Goal: an effective hole mass of 0.99 mₑ, to within 0.03 mₑ. The candidates are 9 sheets that contain platinum. r2SCAN+D3(BJ) calculations in VASP 6.6.1 are run for one at a time.

From earlier calculations, we already have the band gap for each candidate:

```
candidate           form  band gap (eV)
PtSnSe2S2   single layer          1.459
PtSn2S6     single layer          1.740
TiPt2Se4S2      2 layers          0.523
HfPtSe2S2       2 layers          0.540
Pt2Sn2SeS7  single layer          1.858
PtO2            4 layers          1.683
PtSnS4      single layer          1.452
Pt2SnSe4S2  single layer          1.935
HfPt2S6         2 layers          1.538
```

For sheets that contain platinum, earlier results help. When the band gap is larger, the effective hole mass is mostly larger as well. The choice follows this trend.

Candidate one is HfPtSe2S2. Its calculated effective hole mass is 0.36 mₑ. The value is below the target. Next is PtSnS4, with a larger band gap of 1.452 eV. It gives 0.47 mₑ. Below target, so the search turns to a larger band gap. Pt2SnSe4S2 has 1.935 eV and gives 1.01 mₑ. This is within the tolerance. It is the crystal we were looking for.